We look for the biaxial strain in the (0001) plane that brings the density of ZnHgS2 (P3m1) to 6.023 g/cm³, within 0.010 g/cm³, using PBE+U calculations in Quantum ESPRESSO 7.5. Each candidate setting must come from this list: -3.6, -2.4, -1.2 and 0 %.

At 0 %, the calculation returns 5.841 g/cm³. The current value is too low. It is known that stretching a crystal usually lowers its density, so the search shifts to -1.2 % and finds 5.932 g/cm³.

A straight line through the last two runs reaches the target at about -2.4 %. The nearest available setting is -2.4 %, and it gives 6.030 g/cm³. That is within the tolerance, so the search stops here.